The question is which biaxial strain in the (010) plane brings the mean nearest-neighbour distance of Cd4P6ICl (C2) to 2.4235 Å, within 0.0008 Å. Each run uses r2SCAN in VASP 6.6.1. Runs can be made at -1.6, -0.8, 0, +0.8 and +1.6 % and at no other settings.

Run one: 0 %, with 2.4316 Å. So far the result is too high, and stretching a crystal usually moves its atoms apart. The search therefore moves to -1.6 %: 2.4240 Å. That is close enough to 2.4235 Å, within tolerance, so no further run is made.